Biaxial strain in the (0001) plane and the in-plane stress of Zr4N3 (R3m)

The aim is to find the biaxial strain in the (0001) plane at which the in-plane stress of Zr4N3 (R3m) reaches -3.6 GPa, within 0.7 GPa. Calculations with r2SCAN in VASP are used to answer this. Runs can be carried out at -1.6, -0.8, +0.8 and +1.6 %, and at no other settings.

For the first run, at -1.6 %, the value obtained is -7.1 GPa.

It is known that more stretching needs more tensile stress. With the current value too low, the search therefore continues at -0.8 %, where the result is -3.4 GPa. Since the target of -3.6 GPa is met within the tolerance, the search stops here.